Sought: the biaxial strain in the (001) plane that brings the volume per atom of AlGaIn2Sb4 (Amm2) to 31.88 Å³, within 0.02 Å³. Each run uses PBEsol in VASP. The available settings are -0.5, 0, +0.5 and +1 %. No other setting can be run.

The first run, at 0 %, gives 31.73 Å³. It is known that stretching a crystal usually gives it more volume. Because the current value is too low, the next run used +0.5 % and obtained 31.88 Å³. That result is within the tolerance, and the search stops after two runs.